Density of As4Se3S3 (Cm) as a function of biaxial strain in the (100) plane

The aim is to find the biaxial strain in the (100) plane at which As4Se3S3 (Cm) has a density of 4.90 g/cm³ to within 0.01 g/cm³. Each run is a PBE+D3(BJ) calculation in GPAW 26.7.0. No settings other than -2.25, -1.5, -0.75 and 0 % can be run.

At 0 %, the first calculation yields 4.85 g/cm³. Because stretching a crystal usually lowers its density, a value that is too low points to -0.75 % as the next setting. That run gives 4.90 g/cm³. This meets the target within the tolerance, which ends the search.